The task is to find which of 11 crystals that contain aluminium has a band gap of 1.801 eV, within 0.070 eV. The band gap is calculated with MS2 in GPAW 26.7.0, one candidate at a time.

Previous calculations provide the mean nearest-neighbour distance for all candidates. They are shown in the table that follows.

```
candidate,structure,mean nearest-neighbour distance (Å)
AlGa3P4,P-43m,2.37
AlCoAg,I4mm,2.50
Al2Pt,antifluorite,2.56
Al2GaAs2P,Imm2,2.42
LiAlGe,half-Heusler,2.59
Zr3Al3NiCu2,P-62m,2.57
AlInAsP,P3m1,2.48
Al2Cu,antifluorite,2.48
HfAl,Cmcm,2.74
AlGaInSb2As,Cm,2.57
AlIn3As3P,P3m1,2.53
```

Earlier results for crystals that contain aluminium show that those with a larger mean nearest-neighbour distance mostly have a smaller band gap. This guides the choice of the next candidate.

We begin with AlIn3As3P and obtain 0.660 eV. To bring the value up, we move to a smaller mean nearest-neighbour distance and take AlGa3P4, at 2.37 Å. The calculation gives 1.977 eV. The two latest results, taken on a straight line, point to a mean nearest-neighbour distance of roughly 2.39 Å. We choose Al2GaAs2P, whose mean nearest-neighbour distance of 2.42 Å is the nearest remaining, and obtain 1.770 eV. This crystal is therefore the one we were looking for.